# Finding the pressure at which AlIn3AsP3 (Amm2) reaches a wanted volume per atom

I want the pressure at which AlIn3AsP3 (Amm2) has a volume per atom of 20.27 Å³, to within 0.04 Å³. To find it, I run PBE calculations in SIESTA. Runs are only possible at 0, 1, 2 and 3 GPa.

Starting at 0 GPa, I get 21.10 Å³. So far the value is too high. From physics, pressure lowers the volume per atom. I therefore continue with 1 GPa, and the result is 20.80 Å³. The straight line through the last two runs crosses the target at about 2.8 GPa. I therefore calculate at 3 GPa, the nearest setting, which yields 20.27 Å³. This satisfies the tolerance, so no further run is needed.

For reference, here are all the runs described above, in the order they were carried out.

```
pressure (GPa)  volume per atom (Å³)
0                              21.10
1                              20.80
3                              20.27
```